Among 13 crystals that contain strontium, I looked for one with a formation energy of −0.419 eV/atom within 0.100 eV/atom, calculating the formation energy with PBE in SIESTA for one candidate at a time.

From earlier calculations, I compiled the volume per atom of all candidates, as listed below.

| candidate | volume per atom (Å³) |
|---|---|
| BaSr2Ru3O9 (P4/mmm) | 12.749 |
| SrCaFe2Bi4 (P4mm) | 27.883 |
| BaSrZr2O6 (Fm-3m) | 14.880 |
| Sr3Ca4La (Im-3m) | 43.524 |
| RbSrInP2 (P-4m2) | 37.564 |
| SrPd2Sb2 (P4/nmm) | 24.390 |
| BaSr2Nb3O9 (P4/mmm) | 13.608 |
| Sr2TaSnO6 (P4/mmm) | 14.417 |
| Sr2InCdBi4 (I-4m2) | 31.748 |
| SrAl2Ge2 (P-3m1) | 23.723 |
| Sr2CaTa3O9 (Cmmm) | 13.272 |
| Sr2NbRuO6 (P4/mmm) | 12.982 |
| Sr2TiMoO6 (I4/m) | 12.560 |

Among crystals that contain strontium, a larger volume per atom has in earlier calculations mostly gone together with a higher formation energy, and I relied on this to choose the next candidate.

1. The search opened with Sr2TiMoO6, which yielded −2.874 eV/atom.
2. That is too low. Moving to a larger volume per atom, I calculated Sr2InCdBi4, whose volume per atom is 31.748 Å³, and found −0.497 eV/atom.

This agrees with −0.419 eV/atom within the tolerance, so no further candidates needed to be examined.